The aim is to find which of 11 films with (001) faces has an electron affinity of 2.03 eV within 0.06 eV. Calculations with PBE in CP2K 2026.2 treat the candidates one after the other. Before computing these values, we optimize the structures with PBEsol. Earlier calculations give the following values of band gap for the candidates.

```
candidate      crystal structure                     film  band gap (eV)
PbI2(001)                 rutile                    7.1 Å          1.637
BaSnPbO4(001)                  –  13 Å, Pb at the surface          2.315
ZnP2(001)               P4_32_12                    9.2 Å          1.443
Na2S(001)                   Pnma                   16.6 Å          1.950
PdPtSe4(001)              P2_1/c                    5.9 Å          0.959
ZrSeO(001)                 P2_13                   11.6 Å          1.472
CsBSe3(001)               P2_1/c                    8.9 Å          1.656
LiScTe4(001)              P2_1/c                    7.0 Å          0.592
ScNbO4(001)                 P2/c                    5.1 Å          2.847
GaInO3(001)                 C2/m                    5.9 Å          0.778
Na3PS4(001)                    –   14 Å, S at the surface          2.441
```

The choice of candidates follows a trend seen in earlier results for films with (001) faces. In these, a larger band gap usually comes with a smaller electron affinity.

Our first calculation, for LiScTe4(001), gives 4.19 eV. A larger band gap should lower the result, so we calculate Na2S(001), with 1.950 eV, and find 2.02 eV. This crystal is therefore the one we look for, and the search ends.